Calculations with PBE+D3(BJ)-ATM in the unnamed plane-wave code serve to find the biaxial strain in the (001) plane at which the in-plane stress of GaN (zinc blende) equals -6.501 GPa within 0.600 GPa. No settings other than -2.4, -1.2, +1.2 and +2.4 % were accessible to the calculations.

Starting at -1.2 %, the result is -3.147 GPa. It is known that more stretching needs more tensile stress. As the current value is too high, the next run uses -2.4 % and gives -6.578 GPa. This is close enough to the target, and two runs suffice.